We search 11 films that contain zirconium for an electron affinity of 4.849 eV, allowing 0.100 eV. The candidates are calculated one after another with HSE06@PBE, using GPAW. All crystal structures had first been relaxed with LDA, and the calculations start from these. The table below lists the band gap of every candidate, taken from earlier calculations.

| candidate | crystal structure | film | band gap (eV) |
|---|---|---|---|
| ZrSnS4(110) | Imma | 7.6 Å | 1.902 |
| ZrSi3O8(100) | Cmmm | 8.9 Å | 3.999 |
| ZrSO(001) | P2_13 | 11.3 Å | 3.171 |
| ZrSiO4(110) | I4_1/amd | 9.3 Å | 6.475 |
| Zr2TeSO2(100) | P2_1 | 17.4 Å | 2.108 |
| CaZrO3(11-20) | P3m1 | 3.5 Å | 5.195 |
| ZrPbS3(010) | Pnma | 3.7 Å | 3.255 |
| Li2ZrMoO6(11-20) | R-3 | 5.1 Å | 5.328 |
| ZrHfO4(010) | Pc | 5.0 Å | 5.303 |
| Cs2ZrF6(10-10) | P-3m1 | 5.4 Å | 8.362 |
| ZrO2(110) | I4_1/amd | 4.2 Å | 4.768 |

Among films that contain zirconium, a larger band gap mostly goes with a smaller electron affinity, according to earlier results. We use this to choose the next candidate.

The first candidate is ZrHfO4(010), with an electron affinity of 3.078 eV. Since the value is too low, we choose Zr2TeSO2(100), whose band gap is smaller, at 2.108 eV. Its result is 3.658 eV. Too low. A smaller band gap should help, so the next candidate is ZrSnS4(110), with a band gap of 1.902 eV. It gives 4.797 eV. ZrSnS4(110) meets the target with 4.797 eV, after three runs.